Search over biaxial strain in the (010) plane for a chosen in-plane stress of Si7Ge (C2/m)

The question here is which biaxial strain in the (010) plane brings the in-plane stress of Si7Ge (C2/m) to −2.67 GPa, within 0.30 GPa. I ran MACE-MPA-0 in MACE to find it. The available runs cover -1.5, -0.75, +0.75 and +1.5 % and nothing in between.

The run at +0.75 % comes out at 1.34 GPa. At this point the value was too high, and it is known that more stretching needs more tensile stress. Following that, I tried −0.75 %, which gave −1.32 GPa.

From a straight line through the last two runs I expect the target near −1.51 %, so I go to −1.5 %, the closest available. The result is −2.72 GPa. This lies close enough to the target of −2.67 GPa, and I stopped after three runs.